The task is to find the biaxial strain in the (010) plane at which the band gap of ZnSiO3 (C2/m) reaches 3.027 eV, within 0.010 eV. This is answered by calculations with PBE in Quantum ESPRESSO 7.5. A run may be performed at each of the settings -2.4, -1.6, -0.8 and 0 %, but at no other setting.

At 0 %, the first calculation yields 2.728 eV. The first run, at the extreme setting, gave a value that was too low, which leaves only one direction open. The run at -0.8 % comes next and yields 2.837 eV. A straight line through the last two runs reaches the target at about -2.19 %. The nearest available setting is -2.4 %, which gives 3.028 eV. This is within the tolerance, and the search ends here.